## Mean nearest-neighbour distance of FeCo9 (P-6m2) as a function of pressure

At what pressure does the mean nearest-neighbour distance of FeCo9 (P-6m2) reach 2.490 Å, within 0.001 Å? Calculations with EAM in LAMMPS 22 Jul 2025 answer this. The choice of settings is fixed. Calculations can be done at 0, 1.5, 3, 4.5 and 6 GPa, and at no other values.

First try: 4.5 GPa. This gives 2.484 Å. Our value is too low. Because pressure usually brings the atoms closer together, the search moves toward 1.5 GPa. That run gives 2.496 Å. Draw a straight line through the last two results. It hits the target at about 3.0 GPa. We run the nearest setting, 3 GPa, and get 2.490 Å. It meets the tolerance. In total the search took three runs.